Our aim was to find a candidate among 12 crystals of space group Cm with a formation energy within 0.010 eV/atom of -0.200 eV/atom. The calculations were done one crystal at a time in VASP 6.6.1 with PBEsol.

We already have the mean atomic mass for all candidates. It is given in the following table.

| candidate | mean atomic mass (u) |
|---|---|
| Cd3Te2Se | 111.9 |
| LaLu5ScAlO12 | 63.9 |
| Al2GaIn2SbAs4 | 77.5 |
| AlGa2In3As6 | 80.0 |
| Y2AlGaAs4 | 71.8 |
| AlGa3Sb2As2 | 78.7 |
| TaNb3Sb2As2 | 106.6 |
| CdCu2SnSe3S | 78.4 |
| Co3Ni3Sn4S4 | 68.3 |
| In4CoAg6Au | 113.5 |
| Al5In2AsP6 | 44.7 |
| MgZnHgTe3 | 112.2 |

For crystals of space group Cm, a higher mean atomic mass usually goes along with a higher formation energy, based on earlier results. This helped us choose the next candidate. For CdCu2SnSe3S, our first candidate, we get a formation energy of -0.363 eV/atom. This is too low, so next we tried a crystal with a higher mean atomic mass: AlGa3Sb2As2, whose mean atomic mass is 78.7 u. It gives -0.203 eV/atom. So this is the crystal we were looking for.